We have 12 gold-doped crystals and want one whose substitution energy is 12.740 eV, give or take 0.500 eV. The substitution energy is calculated with the unnamed code at the r2SCAN level, one crystal at a time. Earlier calculations give the distance to the site's neighbours for every candidate, as shown here.

\begin{tabular}{lrrr}
\hline
candidate & crystal structure & defect & mean distance to neighbours (Å) \\
\hline
LiTaO3 & R3c & Au-doped, cell of 70 atoms & 1.9982 \\
AlCu3Pt4 & I4/mmm & Au-doped, cell of 32 atoms & 2.7180 \\
CuAgHgSiSe4 & I-4 & Au-doped, cell of 32 atoms & 2.6219 \\
AlRu & CsCl type & Au-doped, cell of 32 atoms & 2.6151 \\
Ca3Ag3SbAs2 & P-62m & Au-doped, cell of 54 atoms & 3.1762 \\
Co2PdPtSi4 & Pm & Au-doped, cell of 32 atoms & 2.6287 \\
AgPt3 & Cu3Au type & Au-doped, cell of 32 atoms & 2.8286 \\
PtSn2 & fluorite & Au-doped, cell of 24 atoms & 2.8717 \\
ScAl & CsCl type & Au-doped, cell of 32 atoms & 2.9148 \\
Zn2In2CdO6 & R3m & Au-doped, cell of 44 atoms & 2.2113 \\
ZrO2 & P2\_1/c & Au-doped, cell of 24 atoms & 2.2243 \\
Ti2AlPt2P & R3m & Au-doped, cell of 24 atoms & 2.6326 \\
\hline
\end{tabular}

We can use earlier results for gold-doped crystals here: those with a larger distance to the site's neighbours mostly have a lower substitution energy, so this guides the choice.

The first candidate is Au-doped Ca3Ag3SbAs2. Its substitution energy comes out as −0.127 eV. That is too low, so we pick a crystal with a smaller distance to the site's neighbours: Au-doped ZrO2, whose distance to the site's neighbours is 2.2243 Å. It gives 12.874 eV. That falls within the tolerance, so the search among the crystals is complete.